**GaInN2 (R-3m): biaxial strain in the (0001) plane needed for a given minimum direct gap**

At which biaxial strain in the (0001) plane does the minimum direct gap of GaInN2 (R-3m) reach 1.248 eV, within 0.010 eV? r2SCAN calculations in VASP answer this. Structures used here come from an earlier relaxation with PBEsol. The answer is limited to the computed settings, which are -3, -2, -1 and 0 %.

First run: -3 %, giving 1.381 eV.
Because the first run, at the end of the range, gave too high a value, all remaining candidates lie on one side. The next is -2 %, with a result of 1.320 eV.
A straight line through the last two runs reaches the target at about -0.8 %. The nearest available setting, -1 %, gives 1.254 eV.
With this run the target of 1.248 eV is reached within the tolerance, after three runs in all.